The aim was to find which of 10 crystals with the cubic perovskite structure had a bulk modulus of 132 GPa, within 6 GPa. The bulk modulus was calculated for one candidate at a time with PET-OMAD-S in UPET 0.3.1. Values of the mean nearest-neighbour distance from earlier calculations are given below for all candidates.

| candidate | mean nearest-neighbour distance (Å) |
|---|---|
| KZnF3 | 2.19 |
| CsCaH3 | 2.46 |
| SrSnO3 | 2.20 |
| NaZnF3 | 2.16 |
| MgSnO3 | 2.16 |
| CaTiO3 | 2.08 |
| KPbCl3 | 3.03 |
| YAlRh3 | 2.41 |
| RbZnF3 | 2.22 |
| BaPbO3 | 2.33 |

Among crystals with the cubic perovskite structure, earlier results had shown that the bulk modulus was mostly lower where the mean nearest-neighbour distance was larger. The candidates were picked with this in mind. The search began with CaTiO3, which gave 183 GPa. The result was too high. Next came YAlRh3, with a larger mean nearest-neighbour distance of 2.41 Å, which gave 134 GPa. That result was within the tolerance, and the search among the crystals ended with this one.